Minimum direct gap of H3C4S2NO (P-1) as a function of pressure

Task: find the pressure at which H3C4S2NO (P-1) has a minimum direct gap of 1.458 eV, within 0.010 eV. The runs use r2SCAN+rVV10 in VASP 6.6.1. Relaxation of the structures was done earlier, with HSE06+D3. Runs are possible only at 0, 0.5, 1 and 1.5 GPa.

The calculation at 1 GPa comes first. It gives 1.321 eV. This is below the target. With only one run, the direction is unclear. So we also run at 0.5 GPa. The result is 1.386 eV. Draw a straight line through the last two results. It meets the target near −0.05 GPa. So the next run is at 0 GPa, which gives 1.460 eV. This is within the tolerance of the target value. We stop here after three runs.

The runs are collected in the following table, in the order they were made.

```
pressure (GPa)	minimum direct gap (eV)
1	1.321
0.5	1.386
0	1.460
```